Search for a specified volume per atom among crystals that contain caesium

The objective is to find, among 12 crystals that contain caesium, a crystal whose volume per atom is 43.3 Å³ within 1.0 Å³. Each candidate is calculated separately with PBE in VASP 6.6.1. The mean atomic mass of each candidate is already known and is listed below.

```
candidate	mean atomic mass (u)
CsKFe4As4 (Cmmm)	69.51
CsHf2InO6 (P4/mmm)	70.07
CsBe2BO3F2 (R32)	27.53
CsSrF3 (cubic perovskite)	55.50
Cs2MnAs2 (Cmcm)	94.12
Cs5AgS3 (P-62m)	96.51
CsVAs2Te7 (C2)	111.54
Cs3K3Br2O2 (Fmmm)	70.78
Cs3Sb2Cl9 (P-3m1)	68.66
CsZr2BiO6 (P4/mmm)	62.03
CsRbSn2Br6 (P4/mmm)	93.52
Cs4HBr2F (Cmmm)	88.93
```

The selection relies on a trend seen in earlier results for crystals that contain caesium: those with a higher mean atomic mass mostly have a larger volume per atom.

The search begins with Cs2MnAs2. Its volume per atom is calculated as 35.2 Å³. With the result too low, a candidate with a higher mean atomic mass is selected, namely CsVAs2Te7 at 111.54 u. It yields 42.9 Å³. This crystal matches the target of 43.3 Å³ within the tolerance. The search ends after two runs.